Calculations with LAK in VASP 6.6.1 are used to find the strain along [1-100] under uniaxial stress that gives Al2InSb3 (P3m1) a minimum direct gap of 1.070 eV, with a tolerance of 0.007 eV. The crystal structures had been relaxed with PBE before these calculations. Runs are available at 0, +0.5, +1 and +1.5 % and at no intermediate or further settings.

A first run at 0 % results in 1.126 eV.

The first run used a setting at one end of the available range, and the result was too high. Only settings on one side are therefore left, and +0.5 % was run next. It gave 1.093 eV.

From the last two runs, a linear estimate gives roughly +0.85 %. The next run is therefore at +1 %, the nearest possible setting, and gives 1.057 eV.

The results for the neighbouring settings +0.5 % and +1 % enclose 1.070 eV, but both miss it by more than the tolerance. The search therefore finds no suitable setting. The closest value is 1.057 eV for +1 %, and a straight line between the two results gives about +0.82 %.